This search looks for the biaxial strain in the (001) plane that gives CsCdCl3 (cubic perovskite) a band gap of 2.180 eV, with a tolerance of 0.009 eV. All runs use rSCAN in Quantum ESPRESSO. Before these calculations, all structures had been relaxed with r2SCAN. The available settings are limited to 0, +1.5, +3 and +4.5 %.

The first run, at 0 %, gives 2.259 eV.
The starting setting lay at the limit of the range, and its value exceeded the target. All remaining candidates lay on one side of it. +1.5 % was tried next and gave 2.184 eV.
This is within the tolerance. The search ends after two runs.